For SiGeSn2O8 (Cmm2), we search for the strain along [001] under uniaxial stress that gives a volume per atom of 10.576 Å³, with a tolerance of 0.006 Å³. The calculations use SevenNet-0 in SevenNet. You can pick from -4.5, -3, -1.5 and 0 %, and no other settings are possible for the runs.

At 0 %, our first calculation gives 10.655 Å³.

A value that is too high has to be corrected, and because stretching a crystal usually gives it more volume, the correction means going to -3 %. That run gives 10.573 Å³. That falls within the tolerance, so the search is finished.